We sought the share of Zn replaced by Cd at which the lattice parameter b of Mg2Zn3O5 (Cm) reaches 3.385 Å, within 0.009 Å. The lattice parameter b was calculated with MACE-MPA-0 in MACE. Only 0, 33.3, 66.7 and 100 % are available as settings for the runs.

The run at 0 % gives 3.273 Å. The result of the first run was too low. That run used a setting at the end of the range, so only one side was left to search. With 33.3 %, the value was 3.328 Å. A straight line through the last two runs points to about 68 %. The run at 66.7 %, the nearest setting, gives 3.382 Å. The search stops here, since the result matches 3.385 Å within the tolerance.